## Tuning the volume per atom of Al2Ga2P3N (Cm) by share of P replaced by As

For Al2Ga2P3N (Cm), the share of P replaced by As is sought at which the volume per atom equals 19.4 Å³ to within 0.1 Å³. The calculations employ PBE and were run in VASP. It should be noted that results can be obtained only at 0, 33.3, 66.7, 83.3 and 100 %.

The initial run was made at 33.3 % and produced 18.5 Å³.

The result lies below the target. Since one run alone does not indicate the direction of change, a further calculation was performed at 83.3 %. It gave 19.4 Å³.

The result is within the tolerance, so no further runs are required.